This search determines the pressure that gives W2Te3Se (P-3m1) a lattice parameter a of 3.4074 Å within 0.0030 Å. Each run is a PBE+D3(BJ) calculation in GPAW. No runs can be made at settings other than 0, 1, 2 and 4 GPa.

A first run at 1 GPa yields 3.4204 Å. The next run uses 4 GPa and gives 3.3813 Å. It was chosen because the value so far is too high and pressure usually shortens the lattice parameters. From a straight line through the two latest points, the target lies at about 2.0 GPa. At 2 GPa, the nearest setting, the result is 3.4067 Å. This run is within the tolerance. No further settings are tried.